# Matching a target minimum direct gap within crystals that contain silver

Aim: find which of 13 crystals that contain silver has a minimum direct gap of 4.20 eV, within 0.10 eV. The minimum direct gap is calculated with HSE06 in VASP, one candidate at a time. The crystal structures were relaxed beforehand with r2SCAN, a different method.

Each candidate's mean atomic mass is already available:

| candidate | structure | mean atomic mass (u) |
|---|---|---|
| AgHgSI | Pmma | 117 |
| BaAgF3 | cubic perovskite | 60 |
| AlAgO2 | R-3m | 42 |
| InAgO2 | R-3m | 64 |
| BeAg2PbSe4 | I-4 | 93 |
| In2CuAgTe4 | I-4 | 114 |
| AlAgSnTe4 | I-4 | 109 |
| TlAgSe | Pnma | 130 |
| CsRbAgBiCl6 | F-43m | 75 |
| BeAg2SnSe4 | I-4 | 82 |
| AlAgS2 | P6_3/mmc | 50 |
| TiAlAgTe4 | I-4 | 99 |
| GaAgO2 | R-3m | 52 |

Guide for the search: in earlier results for crystals that contain silver, the minimum direct gap is mostly smaller where the mean atomic mass is higher.

Start with TiAlAgTe4. The run gives 1.79 eV.

The result is too low. Next is a crystal with a lower mean atomic mass: AlAgO2, with 42 u. It gives 4.19 eV.

It matches 4.20 eV within the tolerance. The search ends with this crystal.